Aim: among 15 crystals that contain zirconium, find one with a band gap of 0.626 eV, within 0.100 eV. Candidates are calculated one by one with SCAN in VASP. All structures had been relaxed with PBE prior to the calculations.

Listed below, the mean atomic mass of every candidate, known beforehand.

```
candidate   structure  mean atomic mass (u)
ZrTa2CN2           Cm                    82
ZrTi2Pb3O9       P4mm                    64
BaCaZr2O6      P4/mmm                    46
ZrTiO4       P2_12_12                    34
BaZrAl2O6      P4/mmm                    38
Sr2ZrMnO6      P4/mmm                    42
ZrHfAs2P2          Pm                    80
ZrHfC2           R-3m                    73
ZrGe3O8          Pmmm                    36
Ca2ZrHfO6         R3m                    45
Zr3TiO8          Amm2                    37
Zr3NbSi4         Pmmm                    60
ZrHf3N4         Pm-3m                    85
ZrHf2TiO8         P-1                    52
ZrMoH2O6          R-3                    29
```

Guide for the search: in crystals that contain zirconium, earlier results pair a higher mean atomic mass mostly with a smaller band gap.

Run 1: Zr3TiO8. Result 3.070 eV. A higher mean atomic mass should lower the result. Candidate ZrHfC2 (73 u) gives 0.000 eV. The last two results, joined by a straight line, place the target near a mean atomic mass of 66 u. Of the remaining candidates, ZrTi2Pb3O9 (64 u) is closest. Result 2.264 eV. End of search, three runs in total. By the results and the rule used to choose candidates, the mean atomic mass sought lies between 64 u and 73 u. No untried candidate has a mean atomic mass in this window. Closest: ZrHfC2, with 0.000 eV.